Among 8 crystals that contain boron, one is sought whose minimum direct gap equals 1.8 eV within 0.3 eV. The candidates are calculated one after the other with G0W0@PBE in VASP. Before these calculations, the structures were relaxed with PBE. For each candidate, the already known mean atomic mass is listed below.

```
candidate,structure,mean atomic mass (u)
Sc2InBN4,P3m1,33.95
BN,wurtzite,12.41
BP,wurtzite,20.89
BPO4,I-4,17.63
BSb,wurtzite,66.28
BAs,wurtzite,42.87
ScAl3B2N6,P3m1,19.30
Al2GaBN4,P3m1,23.82
```

The choice is guided by earlier results for crystals that contain boron: where the mean atomic mass is higher, the minimum direct gap mostly takes a smaller value.

For ScAl3B2N6, the first candidate, the calculation gives 4.6 eV. As the value exceeds the target, the next candidate should have a higher mean atomic mass. This is Sc2InBN4, at 33.95 u, which gives 1.7 eV. The search is thus complete: this crystal meets the requirement within the tolerance.